Matching a target elastic constant C13 within a set of crystals of space group I4_1/a

Among 10 crystals of space group I4_1/a, one with an elastic constant C13 of 62.96 GPa, within 2.00 GPa, is to be found. Candidates are calculated one at a time with PBEsol in the unnamed code. Values of formation energy from earlier calculations are given for each candidate in the table below.

| candidate | formation energy (eV/atom) |
|---|---|
| CaWO4 | −2.70 |
| CaWS4 | −0.90 |
| WPbO4 | −1.94 |
| Li4PH | −0.53 |
| HfGeSe4 | −0.63 |
| WPbSe4 | −0.17 |
| Li4AsH | −0.53 |
| MgMoO4 | −2.28 |
| WPbS4 | −0.39 |
| BaWO4 | −2.70 |

Previous results for crystals of space group I4_1/a indicate that a higher formation energy mostly comes with a lower elastic constant C13. Candidates were chosen with this in mind.

WPbSe4 is calculated first. Its elastic constant C13 comes out as 29.60 GPa. Too low. Next comes WPbO4, whose formation energy is lower (−1.94 eV/atom). Result: 53.23 GPa. Since the last value falls short of the target, a candidate with a lower formation energy is chosen. MgMoO4 (−2.28 eV/atom) gives 78.49 GPa. The search is closed with no result. The results and the guiding rule place the formation energy of the wanted crystal between −2.28 eV/atom and −1.94 eV/atom. None of the candidates not yet tried has a formation energy in that range. The closest was WPbO4, with 53.23 GPa.